## Searching crystals of space group I-42m for a chosen effective electron mass

We looked among 8 crystals of space group I-42m for one whose effective electron mass came to 1.06 mₑ, within 0.10 mₑ, calculating one candidate after another with r2SCAN in VASP 6.6.1. Previous calculations supplied the starting point, namely the minimum direct gap of each candidate, listed here.

| candidate | minimum direct gap (eV) |
|---|---|
| TiZnCu2Se4 | 0.8 |
| NaLaPb2O6 | 0.4 |
| Cs3TaO8 | 3.9 |
| GaInCu2S4 | 0.6 |
| Hf3TiO8 | 4.0 |
| Rb2KNbO8 | 3.5 |
| KZr2BiO6 | 2.8 |
| GaCd2AgS4 | 1.4 |

The choice of candidates drew on a pattern seen earlier in crystals of space group I-42m: where the minimum direct gap was larger, the effective electron mass was mostly larger as well. GaCd2AgS4 was calculated first. Its effective electron mass came to 0.16 mₑ. That was too low, so the next candidate had a larger minimum direct gap: Rb2KNbO8, with 3.5 eV. It gave 2.64 mₑ. That was too high, so the next candidate had a smaller minimum direct gap: KZr2BiO6, with 2.8 eV. It gave 0.48 mₑ. The search ended without a match. Judging by the results so far and the rule that had guided the search, the crystal we wanted should have had a minimum direct gap between 2.8 eV and 3.5 eV, yet none of the untried candidates fell in that range. The closest result, after three runs, was that of KZr2BiO6, at 0.48 mₑ.